Question: at which biaxial strain in the (001) plane does the volume per atom of HfTiSi2 (P2_1/m) reach 15.406 Å³, within 0.030 Å³? We answer it with calculations using PBEsol in VASP. The available settings are -1.6, -0.8, 0, +0.8 and +1.6 %. There are no runs at any other setting.

The first calculation, at 0 %, yields 15.668 Å³. We know that stretching a crystal usually gives it more volume. With the current value too high, that points to -1.6 %, and the run there gives 15.393 Å³. Inside the tolerance. The search finishes after two runs. If we interpolate between runs, the value 15.406 Å³ falls at about -1.524 %.